The electron affinity of 10 sheets that contain tin is calculated one by one with r2SCAN+rVV10 in VASP 6.6.1 until one comes within 0.1 eV of 3.7 eV.

Values of the band gap for all candidates come from earlier calculations and are shown here.

```
candidate           form  band gap (eV)
SnPS3           2 layers          1.808
SnSe        single layer          1.363
HfSnO3          2 layers          2.718
GeSn2Se6    single layer          0.786
Zr2HfSnSe8  single layer          0.493
ZrHfSn2S8   single layer          1.653
ZrHfSn2Se8  single layer          0.931
NbSn2BiO6   single layer          3.036
SnPHO3          2 layers          3.975
SnSe2       single layer          1.097
```

Since earlier results for sheets that contain tin show that those with a larger band gap mostly have a smaller electron affinity, the band gap of each candidate offered a guide to where its electron affinity would lie.

1. SnSe2 is calculated first. Its electron affinity is 5.2 eV.
2. With the value too high, a candidate with a larger band gap follows. HfSnO3, whose band gap is 2.718 eV, gives 2.5 eV.
3. A straight line through the last two results puts the target at a band gap of about 1.998 eV. Of the candidates left, SnPS3 comes nearest (1.808 eV), and it gives 4.1 eV.

The search stops without a match. Based on the values obtained so far, a suitable crystal would need a band gap from 1.808 eV to 2.718 eV, and no remaining candidate has one in that range. Of the crystals computed, SnPS3 came nearest, with 4.1 eV.